Sequential rigid-ion Morse calculations in LAMMPS are used to identify, among 12 crystals of space group Cmcm, a crystal with a Debye temperature of 553.4 K within 10.0 K. Previously calculated volumes per atom for all candidates are as follows.

<table>
<tr><th>candidate</th><th>volume per atom (Å³)</th></tr>
<tr><td>Li4SnO4</td><td>10.54</td></tr>
<tr><td>BaSrZrO4</td><td>16.46</td></tr>
<tr><td>BaSr2O3</td><td>18.38</td></tr>
<tr><td>Li4SiO4</td><td>9.23</td></tr>
<tr><td>Ba2SrO3</td><td>19.62</td></tr>
<tr><td>ZrAl2O5</td><td>11.21</td></tr>
<tr><td>Sc2SnO5</td><td>13.37</td></tr>
<tr><td>ZnGe2O5</td><td>10.63</td></tr>
<tr><td>MgZr2O5</td><td>13.81</td></tr>
<tr><td>BaCaZr2O6</td><td>13.98</td></tr>
<tr><td>Al2SnO5</td><td>10.79</td></tr>
<tr><td>MgGe2O5</td><td>10.76</td></tr>
</table>

Previous results for crystals of space group Cmcm establish a tendency for the Debye temperature to be lower where the volume per atom is larger. The search makes use of this.

The first calculation, for ZrAl2O5, yields 637.5 K.

The next candidate, Sc2SnO5, has a larger volume per atom of 13.37 Å³, chosen because the last result was too high. Its result is 557.6 K.

This is the crystal that was sought, and the search ends.